We determine, with PBEsol in VASP 6.6.1, the share of Si replaced by Ga at which CoNi2PtSi4 (Pm) attains a lattice parameter c of 5.87 Å to within 0.01 Å. The accessible settings are restricted to 0, 6.25, 12.5 and 25 %.

We begin at 25 % and obtain 5.93 Å. The opening run at an extreme setting came out too high, which leaves settings on one side only. At 12.5 %, the value is 5.87 Å. This is within tolerance of the target, and no further runs are needed.